The task is to find which of 11 crystals of space group I4/mmm has a mean nearest-neighbour distance of 3.2805 Å, to within 0.0200 Å. The mean nearest-neighbour distance is calculated for one candidate at a time with PBEsol in VASP 6.6.1.

The following table gives the known mean atomic mass for every candidate.

| candidate | mean atomic mass (u) |
|---|---|
| BaIr2B2 | 108.7 |
| Sr3Co2Cl2O5 | 44.3 |
| Ta3W2 | 182.1 |
| Cu2BiPS2 | 71.9 |
| Sr3Ir2O7 | 63.3 |
| Cd2SnS3 | 73.3 |
| InSn3 | 117.7 |
| CuBi2O4 | 77.9 |
| YCo2B2 | 45.7 |
| LaAl4 | 49.4 |
| MnAgGe | 78.5 |

In crystals of space group I4/mmm, earlier calculations show the mean nearest-neighbour distance tending to be larger when the mean atomic mass is higher. Candidates are chosen with this in mind.

1. We began with Cd2SnS3, which gives 2.6941 Å.
2. The value falls short of the target. We therefore moved to InSn3, whose mean atomic mass is higher at 117.7 u, and obtained 3.2805 Å.

That identifies the crystal sought. The search is complete after two runs.